# Share of Ag replaced by Pd at which Ag5Hg4 (I4/mmm) attains the wanted formation energy

For Ag5Hg4 (I4/mmm), the share of Ag replaced by Pd giving a formation energy of -0.03 eV/atom within 0.01 eV/atom is located with MACE-MPA-0 calculations in MACE 0.3.16. Results can be obtained at 0, 20, 60, 80 and 100 % and at no intermediate or additional settings.

A first run is made at 0 %, giving 0.05 eV/atom. The opening run at the outermost setting gave too high a value. The search was accordingly continued on the only side left, with 20 %, for which 0.01 eV/atom was obtained. Since the target has not yet been reached in this direction, 80 % is taken next, with the result -0.09 eV/atom. Linear estimation from the last two runs gives about 44 %. The run is made at 60 %, the closest available, with the result -0.06 eV/atom. The target of -0.03 eV/atom is bracketed by the adjacent settings 20 % and 60 %, neither of which is close enough. The best available result is therefore -0.06 eV/atom, from 60 %. A straight line between the two results reaches -0.03 eV/atom at approximately 43 %.

Listed below are all of the runs mentioned, in the order in which they were performed.

| share replaced (%) | formation energy (eV/atom) |
|---|---|
| 0 | 0.05 |
| 20 | 0.01 |
| 80 | -0.09 |
| 60 | -0.06 |